Which biaxial strain in the (001) plane gives Ni2SiGe (Pmc2_1) the wanted volume per atom

For Ni2SiGe (Pmc2_1), we vary the biaxial strain in the (001) plane and calculate the volume per atom with LDA in Quantum ESPRESSO 7.5 until it meets 12.009 Å³, within 0.030 Å³. Only the settings -3, -1.5, 0, +1.5 and +3 % are available for runs.

We start at 0 % and obtain 12.140 Å³.

The value so far is too high. Since stretching a crystal usually gives it more volume, the search moves to −3 %, which gives 11.849 Å³.

A straight line through the two latest results meets the target near −1.4 %, so the next run uses −1.5 % and returns 11.994 Å³.

This value falls within the tolerance, and the search concludes.

The following table collects every run from this report in the order of execution.

| strain (%) | volume per atom (Å³) |
|---|---|
| 0 | 12.140 |
| −3 | 11.849 |
| −1.5 | 11.994 |